At which pressure does the minimum direct gap of BAs (zinc blende) reach 3.360 eV, within 0.006 eV? We answer this with revPBE calculations in FLEUR. All structures had been relaxed with PBEsol prior to these calculations. No setting other than 0, 4, 8, 12 and 16 GPa can be sampled.

A first calculation at 0 GPa returns 3.291 eV. The first run used a setting at one end of the available range and gave a value below the target, so only settings on one side remain. The next run, at 8 GPa, gives 3.357 eV. The search is complete after two runs, since this value matches the target within the tolerance.